This entry tracks a search for the pressure that brings the lattice parameter a of KGeAsCl2 (P-6m2) to 4.294 Å, within 0.009 Å, using PBE calculations in GPAW 26.7.0. Bear in mind that we can only look at 0, 1.5, 3 and 4.5 GPa, since those are the settings for which runs can be done here.

At 0 GPa, the starting point, the result is 4.438 Å. The value so far is too high. Since pressure usually shortens the lattice parameters, the next setting to try is 3 GPa, which gives 4.299 Å. The search is finished: the result lies within the tolerance, reached in two runs.